### Crystals that contain magnesium: picking a crystal by its volume per atom

The search covers 10 crystals that contain magnesium. The goal is a volume per atom of 10.153 Å³ within 0.500 Å³, calculated for each candidate in turn with PBEsol in the unnamed code. For each candidate you already know the mean atomic mass, as listed here.

| candidate | structure | mean atomic mass (u) |
|---|---|---|
| CaMg5GeSnO2 | Amm2 | 38 |
| MgV2O4 | spinel | 27 |
| MgZn3Se2S2 | C2 | 55 |
| MgZnSeS | Cc | 50 |
| MgZn3SeS3 | P3m1 | 49 |
| MgGeN2 | Pna2_1 | 31 |
| MgTiTa2O8 | P2 | 47 |
| La6MgAl | P4/mmm | 111 |
| MgZn3Se4 | Cm | 67 |
| MgCd5S6 | Cm | 65 |

The choice follows a trend from earlier results for crystals that contain magnesium. Where the mean atomic mass is higher, the volume per atom is mostly larger as well. The search begins with MgZn3Se2S2. The calculation yields a volume per atom of 21.576 Å³. Too high, so you choose MgV2O4, whose mean atomic mass is lower at 27 u. The calculation gives 10.376 Å³. That matches the target of 10.153 Å³, and the search ends after two runs.